We want the strain along [001] under uniaxial stress at which LaAlO3 (cubic perovskite) has a density of 6.33 g/cm³. A deviation of up to 0.01 g/cm³ is acceptable. The calculations use PET-OMat-S in UPET. Only the settings 0, +1, +2 and +3 % are open to us.

The starting point is 0 %. There the value is 6.42 g/cm³. So far the value is too high. We know that stretching a crystal usually lowers its density. The search therefore moves to +1 %. The result is 6.39 g/cm³. By a linear estimate, the target lies at about +3.0 %. The nearest setting available is +3 %, which yields 6.33 g/cm³. The result is close enough to 6.33 g/cm³. The search is complete after three runs.

The runs above are summarized in the table below. They appear in the order in which they were made.

```
strain (%)  density (g/cm³)
0                      6.42
1                      6.39
3                      6.33
```